Target: a band gap of 1.188 eV, within 0.090 eV. Candidates: 9 crystals that contain zinc. Method: HSE06@PBE in GPAW, one candidate at a time. Before these calculations, all structures had been relaxed with r2SCAN.

The mean atomic mass is already known for each candidate:

```
candidate    structure  mean atomic mass (u)
ZnAu2SiS4        I-42m                    77
ZnRh2O4         spinel                    48
Zn2TeSe            R3m                    84
Zn3CdO4             Pm                    47
ZnCd3Te2Se2         Cm                   102
ZnPbSeS           P3m1                    96
CaZnF4          I4_1/a                    30
Na6ZnSe4        P6_3mc                    47
MgZn4S5            I-4                    45
```

For crystals that contain zinc, earlier results link the two properties. Those with a higher mean atomic mass mostly have a smaller band gap. The next candidate is chosen on this basis. The search begins with Na6ZnSe4, which gives 2.608 eV. Too high. We pick a candidate with a higher mean atomic mass, ZnAu2SiS4 (77 u). The result is 1.289 eV. A straight line through the last two results points to a mean atomic mass of about 79 u. So Zn2TeSe, with 84 u, is next. This gives 1.361 eV. The result for Zn2TeSe moved away from the target, against the rule of thumb. So mean atomic mass is not all that counts. The search goes on. Being too high, the value calls for a higher mean atomic mass. For ZnPbSeS, with 96 u, the result is 1.170 eV. This is the one that was looked for. The search stops after four runs.